**Density of CdTiO3 (R-3) as a function of pressure**

For CdTiO3 (R-3), the pressure is sought at which the density equals 5.94 g/cm³, within 0.01 g/cm³. Calculations with r2SCAN, carried out in VASP, provide the answer. Only the settings 0, 2, 4, 6 and 8 GPa are accessible to calculation.

Starting at 0 GPa, one obtains 5.80 g/cm³. The value obtained so far is too low. Since pressure raises the density, the next run is made at 4 GPa, which gives 5.94 g/cm³. The result is thus close enough to the target, and the search is complete after two runs.